### A search over the share of Bi replaced by As for a target mean nearest-neighbour distance of Bi (R-3m)

The task is to find the share of Bi replaced by As that brings the mean nearest-neighbour distance of Bi (R-3m) to 2.986 Å, within 0.030 Å. Each run is a calculation with r2SCAN+D3(BJ) in VASP 6.6.1. Calculations are available only at the following settings: 0, 12.5, 62.5 and 100 %.

We begin at 12.5 %. The result is 2.933 Å.

So far the value is too low. To learn which way to go, we calculate at 62.5 % as well. This gives 2.652 Å.

A straight line through the two latest results suggests about 3 %. Since 0 % is the nearest setting, we run there. It gives 3.067 Å.

The target of 2.986 Å falls between the results of 0 % and 12.5 %, which are adjacent settings. Both miss the tolerance. We therefore report 12.5 % as the closest, with 2.933 Å. A linear estimate gives about 8 % for the target.

The table below lists all runs described above, in the order in which they were made.

```
share replaced (%)	mean nearest-neighbour distance (Å)
12.5	2.933
62.5	2.652
0	3.067
```